Target for this search: a uniaxial stress of 5.9 GPa for W3MoSi5Ge3 (Cm), within 0.6 GPa, set by choosing the strain along [001] under uniaxial stress. The runs are done with PBE in GPAW 26.7.0. For now, the runs are limited to the settings -1.6, -0.8, +0.8 and +1.6 %.

The first run, at +0.8 %, gives 3.1 GPa.

Our value at this stage is too low, and more stretching needs more tensile stress. The next setting is therefore +1.6 %, with a result of 6.0 GPa. This lies within the tolerance, so the search ends here.